## Finding the biaxial strain in the (001) plane that gives Ni2PdIrSi2Ge2 (Pm) a chosen volume per atom

We want the biaxial strain in the (001) plane at which Ni2PdIrSi2Ge2 (Pm) has a volume per atom of 14.24 Å³, give or take 0.02 Å³, and find it with PET-OMat-S in UPET. The runs are restricted to -1.5, -0.75, 0, +0.75 and +1.5 %. No other settings can be used.

Starting at +1.5 %, the result is 14.51 Å³.
As stretching a crystal usually gives it more volume, and the result so far is too high, 0 % is tried next. It yields 14.34 Å³.
On a straight line through the two most recent points, the target would be met at about −0.88 %. The closest available setting, −0.75 %, gives 14.24 Å³.
The result lies within the tolerance, which ends the search after three runs.